Out of 11 crystals of four elements, which one has a minimum direct gap of 1.2 eV, within 0.1 eV? We calculate minimum direct gap one candidate at a time with WC in Quantum ESPRESSO. Earlier calculations give us the formation energy for each candidate, listed here:

```
candidate	formation energy (eV/atom)
K2TaNbO6 (Fm-3m)	-2.659
TiGeN2O (Cc)	-1.220
YAlCO (P6_3mc)	-1.712
Ga2BSbAs2 (P3m1)	-0.037
MgPbSeS (P3m1)	-0.765
LaScAl2O6 (R32)	-3.283
LaYAl2O6 (R32)	-3.387
AlGaAsP (Pmm2)	-0.430
AlGaCu2O4 (P-3m1)	-1.723
ScAlInN3 (P3m1)	-0.998
CaMg2AsP (P3m1)	-0.973
```

For crystals of four elements, a higher formation energy has mostly gone with a smaller minimum direct gap in earlier results, so that's a useful guide here.

1. First up is AlGaCu2O4: 2.1 eV.
2. Since the result is above the target, we pick MgPbSeS with its higher formation energy of -0.765 eV/atom. That gives 1.7 eV.
3. The value being too high, the search turns to AlGaAsP, which has a higher formation energy (-0.430 eV/atom). Its calculated value is 1.3 eV.

So this is the crystal we were looking for.